Among 10 crystals of space group Fm-3m, one with a density of 7.5 g/cm³ is sought. The tolerance is 0.3 g/cm³. Candidates are calculated one after the other with PBE in VASP 6.6.1. The mean atomic mass of every candidate is already known. It is listed below.

| candidate | mean atomic mass (u) |
|---|---|
| TiH6 | 8 |
| Bi6Te | 197 |
| Al3Pt | 69 |
| Be3Mo | 31 |
| ZnSb2S6 | 56 |
| InRu3 | 105 |
| Ti2InC6 | 31 |
| CuH3 | 17 |
| Te7Se | 122 |
| GaBO6 | 22 |

Among crystals of space group Fm-3m, a higher mean atomic mass mostly goes with a higher density. Earlier results show this. The choice of candidate follows from it.

The opening candidate is Be3Mo, with a result of 5.0 g/cm³.

The value falls short. A higher mean atomic mass should help. InRu3 has 105 u and gives 11.2 g/cm³.

Linear estimate: the target lies at a mean atomic mass of about 61 u. Among those left, ZnSb2S6 is closest, with 56 u. It gives 4.8 g/cm³.

A straight line through the last two results puts the target at a mean atomic mass of about 77 u. Of the remaining candidates, Al3Pt comes nearest, at 69 u. It gives 7.4 g/cm³.

That is the crystal looked for. No further candidates are needed.